Among 14 crystals of 5 elements, we look for one whose band gap equals 2.24 eV within 0.20 eV. GPAW 26.7.0 calculates the band gap at the PBE0@PBE level for one candidate at a time. The crystal structures come from an earlier relaxation with PBE.

Below, the table shows the mean atomic mass already available for all candidates.

\begin{tabular}{lrr}
\hline
candidate & structure & mean atomic mass (u) \\
\hline
KLaMgWO6 & F-43m & 48 \\
Zr2HfSi2GeN8 & Pm & 43 \\
YTaNbAlO8 & P2 & 43 \\
Ca2Cd2SbAsI2 & Fmm2 & 94 \\
Mg2ZnCd4HgTe8 & Imm2 & 112 \\
NaLi3Ta2Nb2O12 & Cm & 39 \\
Al2Ga4AsP2N3 & C2 & 43 \\
Ba2SrZrSn2O9 & P3m1 & 56 \\
ZnGa2Cd2GeO8 & Cm & 45 \\
MgZnCd6Hg2Te10 & Pm & 122 \\
In2Tl2IBr2Cl & P4mm & 120 \\
LaYAlGaO6 & R3 & 42 \\
Al2GaInCd2O8 & Pm & 42 \\
KBe2BO3F2 & R32 & 17 \\
\hline
\end{tabular}

Earlier results for crystals of 5 elements show that a higher mean atomic mass mostly goes with a smaller band gap. This guides the choice of the next candidate.

We start with KBe2BO3F2, which gives 8.55 eV.

Too high. The next choice is Mg2ZnCd4HgTe8, with a higher mean atomic mass of 112 u, and it returns 2.01 eV.

The value undershoots, so we select Ca2Cd2SbAsI2, whose mean atomic mass of 94 u is lower. This gives 2.37 eV.

That result matches the target within the tolerance, and this crystal is the one the search looks for.